For W3MoS8 (Imm2), we want an in-plane stress of -5.859 GPa (within 0.500 GPa) and ask which biaxial strain in the (010) plane gives it. Calculations with PET-OMat-S+D3(BJ) in UPET were used to find out. Only the settings -2, -1, +1 and +2 % were possible for the runs.

The first run, at +1 %, gives 2.668 GPa. Since more stretching needs more tensile stress and our value was too high, it made sense to try -1 % next. That run gave -2.752 GPa. Following a straight line through the two latest points, the target should be at roughly -2.1 %. At -2 %, the closest setting available, we get -5.704 GPa. This meets the target of -5.859 GPa within the tolerance, which ends the search.